Which of 8 crystals of space group P1 that contain sulfur has a formation energy of -0.431 eV/atom, within 0.010 eV/atom? We calculate the formation energy one candidate at a time with PBEsol in the unnamed plane-wave code. For each candidate, the volume per atom from earlier calculations is as follows.

| candidate | volume per atom (Å³) |
|---|---|
| AlInCu2SeS3 | 20.1 |
| Zn2HgS3 | 19.0 |
| Zn2Cd4Te5S | 30.1 |
| AlTlCu2SeS3 | 20.6 |
| InCuSeS | 22.4 |
| AlGaCu2SeS3 | 18.9 |
| In4Cu4Te3SeS4 | 24.2 |
| TaNbS5 | 22.4 |

Earlier results for crystals of space group P1 that contain sulfur show that those with a larger volume per atom mostly have a higher formation energy. This guides the choice of candidates.

1. First up is AlGaCu2SeS3: -0.677 eV/atom.
2. Too low. Moving to a larger volume per atom, we try In4Cu4Te3SeS4 (24.2 Å³) and get -0.344 eV/atom.
3. Above target, so we choose a smaller volume per atom. InCuSeS (22.4 Å³) gives -0.431 eV/atom.

InCuSeS meets the target with -0.431 eV/atom, after three runs.